Search for the pressure at which TaNi2 (I4/mmm) reaches a target mean nearest-neighbour distance

Which pressure gives TaNi2 (I4/mmm) a mean nearest-neighbour distance of 2.5488 Å, within 0.0030 Å? This is determined with PBEsol in VASP. Runs are possible only at the following settings: 0, 5, 10 and 15 GPa.

A first run at 0 GPa yields 2.5693 Å. The value so far is too high. Since pressure usually brings the atoms closer together, the next run uses 10 GPa, which gives 2.5320 Å.

By a straight line through the last two runs, the target lies near 5.5 GPa. At 5 GPa, the nearest available setting, the result is 2.5498 Å. This meets the target within the tolerance. The search ends after three runs.

The runs, in the order in which they were carried out, are as follows.

```
pressure (GPa)	mean nearest-neighbour distance (Å)
0	2.5693
10	2.5320
5	2.5498
```